### Finding the strain along [010] under uniaxial stress at which Bi2TeO6 (Cmce) reaches a target volume per atom

We look for the strain along [010] under uniaxial stress at which Bi2TeO6 (Cmce) has a volume per atom of 14.080 Å³. A difference of 0.010 Å³ is allowed. The runs use MACE-MPA-0 in MACE. Only a fixed set of settings can be used. These are -1, 0, +1 and +2 %.

Our first calculation is at +2 %. It yields 14.317 Å³. So far the result is too high. Because stretching a crystal usually gives it more volume, the next setting is +1 %. It gives 14.237 Å³.

A straight line through the last two runs reaches the target at about -1.0 %. The nearest available setting is -1 %. It gives 14.077 Å³. The result lies within the tolerance of the target value. We stop.

The runs are summed up in the table that follows. They appear in the order in which they were made.

```
strain (%)	volume per atom (Å³)
2	14.317
1	14.237
-1	14.077
```